**A target transverse strain for Al4As3P (P-43m): search over the strain along [001] under uniaxial stress**

The strain along [001] under uniaxial stress is sought at which the transverse strain of Al4As3P (P-43m) reaches 0.71 %, within 0.07 %. This is answered by calculations with r2SCAN in GPAW. No settings other than -2, -1, +1 and +2 % can be used for the runs.

First, −1 % is tried. It gives 0.33 %.

−2 % is chosen next. The reason is that the current value is too low and a crystal that is stretched in one direction usually shrinks across it. The run at −2 % gives 0.67 %.

The result is close enough to 0.71 %, and the search is complete.